# Finding the biaxial strain in the (0001) plane that gives MgZnSe2 (P6_3mc) the wanted minimum direct gap

For MgZnSe2 (P6_3mc), we look for the biaxial strain in the (0001) plane at which the minimum direct gap comes to 1.43 eV, allowing 0.02 eV either way. We use PBE in VASP for each calculation. Only the settings 0, +1.2, +2.4 and +3.6 % can be used for the runs, so we have to pick from this list.

Our first run is at +2.4 %. It gives 1.29 eV. We are below the target, and one run is not enough to know the direction. So the next run is at 0 %, and it gives 1.55 eV.

Following a straight line through the last two runs, the target should be at about +1.1 %. So we try +1.2 %, the nearest available setting, and get 1.43 eV. We have hit the target of 1.43 eV closely enough, so no more runs are needed. In total the search took three runs.

Below you will find all of the runs above, listed in the order in which they were done.

```json
[
  {"strain (%)": 2.4, "minimum direct gap (eV)": 1.29},
  {"strain (%)": 0, "minimum direct gap (eV)": 1.55},
  {"strain (%)": 1.2, "minimum direct gap (eV)": 1.43}
]
```